Problem: at which pressure does the c-axis lattice thermal conductivity at 300 K of BP (wurtzite) reach 437.94 W/(m K), within 4.00 W/(m K)? We answer this with calculations using PBEsol in GPAW. Only the settings 0, 1.5, 3 and 6 GPa are available for the calculations.

A first calculation at 0 GPa yields 363.08 W/(m K). A first result below the target at the outermost setting leaves only one direction open. The search therefore turns to 3 GPa and finds 402.93 W/(m K). A linear estimate from the last two runs gives about 5.6 GPa. The nearest setting we can use is 6 GPa. There the value is 439.35 W/(m K). That is close enough to 437.94 W/(m K). No further run is needed.

The table that follows repeats each run described above. The runs are given in the order in which they were made.

```
pressure (GPa),c-axis lattice thermal conductivity at 300 K (W/(m K))
0,363.08
3,402.93
6,439.35
```